The question addressed here is at which biaxial strain in the (001) plane the mean nearest-neighbour distance of TiTa (Cmmm) equals 2.777 Å to within 0.003 Å. Calculations with SevenNet-0 in SevenNet are used to answer it. The available runs are restricted to the settings 0, +1, +2 and +3 %.

The initial run is made at 0 % and gives 2.837 Å. Because the initial run was made at the extreme setting and its value was too high, the search could continue in one direction only. At +1 % the value is 2.812 Å. A linear estimate from the last two runs places the target near +2.4 %. The closest setting available, +2 %, yields 2.794 Å. A straight line through the last two runs reaches the target at about +2.9 %. The nearest available setting is +3 %, which gives 2.776 Å. This meets the target within the tolerance, and the search is concluded.